Which of 11 crystals of space group I4_1/a has a minimum optical phonon frequency of 59.71 cm⁻¹, within 4.00 cm⁻¹? The minimum optical phonon frequency is calculated for one candidate at a time, with r2SCAN in the unnamed code. The mean nearest-neighbour distance of each candidate is known from earlier calculations. The table below lists them.

| candidate | mean nearest-neighbour distance (Å) |
|---|---|
| TiGeO4 | 1.806 |
| HfGeSe4 | 2.479 |
| YVO4 | 1.827 |
| NbO2 | 1.954 |
| ScVO4 | 1.804 |
| HfGeS4 | 2.310 |
| BaWO4 | 1.944 |
| HfGeO4 | 1.831 |
| LaNbO4 | 1.974 |
| CaSeO4 | 1.781 |
| Li4HN | 1.940 |

The search relies on earlier results for crystals of space group I4_1/a. In these, the minimum optical phonon frequency is mostly lower where the mean nearest-neighbour distance is larger. The search starts with NbO2, which gives 72.13 cm⁻¹. That is too high. Next comes a crystal with a larger mean nearest-neighbour distance: LaNbO4, at 1.974 Å. It gives 87.70 cm⁻¹. The result for LaNbO4 moved away from the target, against the rule of thumb. The mean nearest-neighbour distance is not all that counts. The search goes on. To bring the value down, we choose a crystal with a larger mean nearest-neighbour distance, namely HfGeS4 (2.310 Å). The result is 85.31 cm⁻¹. The result is above the target. HfGeSe4 has a larger mean nearest-neighbour distance (2.479 Å) and is tried next. It gives 56.00 cm⁻¹. Target met by HfGeSe4: 56.00 cm⁻¹. Runs made: four runs.